For Nb2GeSe (Imm2), which share of Nb replaced by Ta gives a volume per atom of 17.54 Å³? A result within 0.01 Å³ counts. We find out with PET-MAD-S 1.6 in UPET 0.3.1. Pick from 0, 25, 50, 75 and 100 %. Those are the only settings we can run.

At 0 %, the first run gives 17.66 Å³.

Since the first setting was at the end of the list and gave a value that is too high, the remaining settings all lie on one side. We take 50 %. The result is 17.54 Å³. That falls within the tolerance. We are done after two runs.